The question is which biaxial strain in the (0001) plane brings the minimum direct gap of BN (P6_3/mmc) to 3.660 eV, within 0.020 eV. Calculations with rev-vdW-DF2 in CP2K answer it. Runs are possible only at -3, -1.5, 0, +1.5 and +3 %.

Run one is at 0 %. It gives 3.545 eV.

Too low. A probe at -1.5 % is needed to find the direction. It yields 3.661 eV.

The result lies within the tolerance. No further runs are needed.

An interpolation between the runs places an exact 3.660 eV at about -1.49 %.